### Matching a set density across crystals with the zinc-blende structure

This entry searches 10 crystals with the zinc-blende structure for a density of 5.33 g/cm³. A deviation of 0.06 g/cm³ is accepted. Each candidate is calculated in turn with PBEsol0 in VASP 6.6.1.

The following table lists each candidate with its mean atomic mass.

| candidate | mean atomic mass (u) |
|---|---|
| CdSe | 96 |
| BeTe | 68 |
| SiC | 20 |
| HgS | 116 |
| GaAs | 72 |
| GaP | 50 |
| ZnS | 49 |
| BAs | 43 |
| ZnSe | 72 |
| GaSb | 96 |

The choice of candidate follows a rule for crystals with the zinc-blende structure. In earlier results, a higher mean atomic mass mostly came with a higher density. Candidate one is BeTe. The calculated value is 5.16 g/cm³. The value is too low. The search moves to a higher mean atomic mass. For ZnSe, with 72 u, the result is 5.35 g/cm³. The crystal matches the target within the tolerance. No further candidates are needed.